Among 11 crystals of space group Cm, we searched for one with a minimum direct gap of 4.3 eV to within 0.2 eV. Each candidate was calculated in turn with WC as implemented in SIESTA 5.4.2.

The following table reports, for each candidate, the mean nearest-neighbour distance obtained in earlier calculations.

| candidate | mean nearest-neighbour distance (Å) |
|---|---|
| KNO2 | 1.6616 |
| Sc2SiGeO7 | 1.7600 |
| Zr2HfTiO8 | 2.0053 |
| Ge3TeSeS | 2.6484 |
| Al5InN6 | 1.9148 |
| Zn3CdO4 | 1.9932 |
| Zr2HfGeO8 | 1.9896 |
| Cd5SeS4 | 2.5389 |
| Ga4As3F3 | 2.1427 |
| La2SiGeO7 | 1.8206 |
| YAl2InO6 | 1.9520 |

In earlier results for crystals of space group Cm, crystals whose mean nearest-neighbour distance is larger mostly have a smaller minimum direct gap. We rely on this trend when selecting candidates.

1. We started with Sc2SiGeO7, which gave 4.6 eV.
2. With the result above the target, we turned to Al5InN6, whose mean nearest-neighbour distance of 1.9148 Å is larger. It yielded 2.7 eV.
3. Drawing a straight line through the last two results gives a mean nearest-neighbour distance of about 1.7844 Å for the target. We chose La2SiGeO7, at 1.8206 Å, and obtained 4.2 eV.

It is therefore the crystal that was looked for. The search required three runs.